Here we have 11 crystals of space group Imma, and we want the one whose maximum zone-centre phonon frequency without LO shift is 670.8 cm⁻¹, give or take 20.0 cm⁻¹. The maximum zone-centre phonon frequency without LO shift of each candidate gets calculated with MACE-MPA-0 in MACE 0.3.16, one after the other.

Here is the volume per atom for every candidate, taken from earlier calculations:

```json
[
  {"candidate": "MoSnSe4", "volume per atom (Å³)": 26.0},
  {"candidate": "AlInO3", "volume per atom (Å³)": 10.3},
  {"candidate": "NbVMn", "volume per atom (Å³)": 14.4},
  {"candidate": "MnFeCoS4", "volume per atom (Å³)": 15.1},
  {"candidate": "TiMoN", "volume per atom (Å³)": 12.2},
  {"candidate": "ReSnS4", "volume per atom (Å³)": 21.8},
  {"candidate": "ZnAlInO4", "volume per atom (Å³)": 11.5},
  {"candidate": "TaNbS5", "volume per atom (Å³)": 25.0},
  {"candidate": "GeSnSe4", "volume per atom (Å³)": 25.9},
  {"candidate": "ScFePd", "volume per atom (Å³)": 16.2},
  {"candidate": "ZrSnS4", "volume per atom (Å³)": 24.3}
]
```

Earlier results for crystals of space group Imma show that those with a larger volume per atom mostly have a lower maximum zone-centre phonon frequency without LO shift, so we use that to choose. Our first calculation is for GeSnSe4, which comes to 195.2 cm⁻¹. The result lies below the target. The next candidate therefore has a smaller volume per atom, namely AlInO3 at 10.3 Å³, and gives 677.4 cm⁻¹. This is the crystal that meets 670.8 cm⁻¹, and we stop.